Exercise: find the pressure for which the lattice parameter a of Zn3SO2 (Imm2) equals 3.404 Å to within 0.003 Å. We use PET-OMAD-S, as implemented in UPET 0.3.1. Runs are possible only at the settings 0, 3, 6 and 12 GPa.

The first run is at 12 GPa. It gives 3.365 Å. We have a value that is too low. It is known that pressure usually shortens the lattice parameters. That points the search toward 6 GPa. With 6 GPa we obtain 3.385 Å. The linear estimate is 0.3 GPa. Of the available settings, 0 GPa is nearest. It yields 3.427 Å. We draw a straight line through the last two results. It meets the target near 3.3 GPa. We run at 3 GPa, the closest setting, and get 3.404 Å. This is within the tolerance. The search ends here.